For CsGeBr3 (R3m), the biaxial strain in the (0001) plane is sought at which a mean nearest-neighbour distance of 2.839 Å is obtained, with a tolerance of 0.002 Å. All runs were carried out with PBE in VASP. Runs are possible at -2, -1, 0, +1 and +2 % only, and no other settings were considered.

The first calculation, at 0 %, gives 2.858 Å. It is known that stretching a crystal usually moves its atoms apart. With the value so far too high, -1 % was therefore calculated next, giving 2.849 Å.

The last two runs define a straight line that meets the target near -2.1 %. The closest setting that can be used is -2 %, which gives 2.840 Å. Since the deviation from 2.839 Å is within the tolerance, this setting was accepted and the search was terminated after three runs.